## Which value of the pressure gives YSc2TiO6 (R32) the required volume per atom

The task: find the pressure at which YSc2TiO6 (R32) has a volume per atom of 11.08 Å³, give or take 0.05 Å³. Each trial is a SevenNet-l3i5+D3(BJ) calculation run in SevenNet 0.13.0. For this exercise, a calculation can be done at 0, 5, 10 and 15 GPa, but not in between or beyond these values.

We start at 0 GPa. The result is 12.12 Å³.
With the result too high, we use a piece of physics: pressure lowers the volume per atom. That puts the next setting at 10 GPa, and the calculation gives 11.38 Å³.
Using a linear estimate through the last two points gives about 14.1 GPa. The nearest setting is 15 GPa, and there the value is 11.07 Å³.
The result falls within the tolerance, so the search is finished after three runs.